Which of 10 crystals of four elements has a formation energy of -2.167 eV/atom, within 0.080 eV/atom? We calculate the formation energy candidate by candidate with vdW-DF-cx in SIESTA. We take the mean nearest-neighbour distance of each candidate from earlier calculations and collect it in the table below.

| candidate | structure | mean nearest-neighbour distance (Å) |
|---|---|---|
| LiLaSO | P4/nmm | 2.4146 |
| Ge2Sn2Se7S | Cm | 2.6132 |
| ZrHf2Ti2N5 | Imm2 | 2.1763 |
| Zr3Al2W3C4 | P3m1 | 2.2905 |
| AlInPCl | R3m | 2.6019 |
| NbCuSe2O7 | Cmcm | 1.8571 |
| InAg9AuSn | Pm | 2.9020 |
| NbReTe3S | P3m1 | 2.6636 |
| GeSb2Te3Se | R3m | 2.9567 |
| NiAgPdSn | Amm2 | 2.6667 |

Earlier results for crystals of four elements show that those with a larger mean nearest-neighbour distance mostly have a higher formation energy. This guides the choice of the next candidate.

1. We start with GeSb2Te3Se. The calculation gives -0.152 eV/atom.
2. Since the result is too high, we go to a smaller mean nearest-neighbour distance: ZrHf2Ti2N5, at 2.1763 Å, gives -2.158 eV/atom.

This crystal is the one the search looks for, and the search ends after two runs.